### Tuning the maximum zone-centre vibration frequency of AlP (zinc blende) by share of P replaced by As

For AlP (zinc blende), the question is which share of P replaced by As gives a maximum zone-centre vibration frequency of 409 cm⁻¹ within 3 cm⁻¹. Each run is a PBE calculation in SIESTA 5.4.2. The entries for this crystal cover 0, 25, 50, 75 and 100 % and no other settings.

First run: 100 %, giving 379 cm⁻¹.

A value below the target at the end of the range leaves only one direction open. The run with 75 % comes next and gives 391 cm⁻¹.

The last step went the right way but not far enough, so 25 % is next. It gives 422 cm⁻¹.

A linear estimate through the last two points gives about 46 %, so the next run is at 50 %. It yields 410 cm⁻¹.

The result meets the target of 409 cm⁻¹ within the tolerance. The search is complete.

The runs described above appear in the following table in order of execution.

| share replaced (%) | max. vibration at Γ (cm⁻¹) |
|---|---|
| 100 | 379 |
| 75 | 391 |
| 25 | 422 |
| 50 | 410 |